For BaTiO3 (cubic perovskite), which share of Ti replaced by Nb gives a density of 6.27 g/cm³, within 0.03 g/cm³? Each run is a SevenNet-l3i5 calculation in SevenNet 0.13.0. The set of possible settings is fixed. It consists of 0, 33.3, 66.7 and 100 %.

Start at 33.3 %. Result: 6.07 g/cm³.

This is too low. One run does not show the direction. A second run at 0 % gives 5.90 g/cm³.

From the last two runs, a straight line puts the target at about 72 %. At 66.7 % the value is 6.26 g/cm³.

This lies within the tolerance. The search ends.